Among 10 crystals of space group P-4m2 that contain sulfur, the one with a formation energy of −1.0077 eV/atom, within 0.0300 eV/atom, is sought. The formation energy is calculated with LDA in GPAW 26.7.0 for one candidate at a time.

The candidates are listed below together with their mean atomic mass, which is known beforehand.

| candidate | mean atomic mass (u) |
|---|---|
| CuInS2 | 60.6 |
| CdHgS2 | 94.3 |
| ZnBeS2 | 34.6 |
| BeHgS2 | 68.4 |
| Be2SeS | 32.3 |
| MgHgS2 | 72.3 |
| Al3CuAs2S2 | 44.8 |
| HgSnS2 | 95.9 |
| Hg2SeS | 128.1 |
| Mg3HgS4 | 50.2 |

Candidates are selected using a trend found in earlier results for crystals of space group P-4m2 that contain sulfur: those with a higher mean atomic mass mostly have a higher formation energy.

For CdHgS2, the first candidate, the calculated formation energy is −0.4851 eV/atom. A lower mean atomic mass is sought in the next candidate because the last result lies above the target. This leads to Al3CuAs2S2, with 44.8 u, which gives −0.6685 eV/atom. This result is above the target, so a crystal with a lower mean atomic mass is taken next: Be2SeS, whose mean atomic mass is 32.3 u. It gives −1.0003 eV/atom. This crystal is therefore accepted as the one looked for, and the search is concluded.